## Screening crystals of space group R3m that contain phosphorus for a target shear modulus

Which of 10 crystals of space group R3m that contain phosphorus has a shear modulus of 15.8 GPa, within 0.4 GPa? The shear modulus is calculated with SevenNet-0 in SevenNet, one candidate at a time. Values of formation energy for all candidates are available from previous calculations:

\begin{tabular}{lr}
\hline
candidate & formation energy (eV/atom) \\
\hline
GaIn4AsP4 & -0.2365 \\
In2AsP & -0.2177 \\
Al5SbP2N2 & -0.4935 \\
Al7As6P & -0.5156 \\
Al2In3As4P & -0.3190 \\
In7Sb2P5 & -0.1548 \\
Al3InSb2P2 & -0.2769 \\
Al3In5P8 & -0.3529 \\
Ga7Sb2P5 & -0.2977 \\
Al7Sb2P5 & -0.4601 \\
\hline
\end{tabular}

Earlier results for crystals of space group R3m that contain phosphorus show that a higher formation energy mostly comes with a lower shear modulus. This trend guides the choice of candidates. The calculation for Al3InSb2P2, chosen first, gives a shear modulus of 20.6 GPa. With the result too high, the search turns to a higher formation energy. In7Sb2P5, with −0.1548 eV/atom, gives 15.6 GPa. The search ends here, since this crystal meets the target within the tolerance.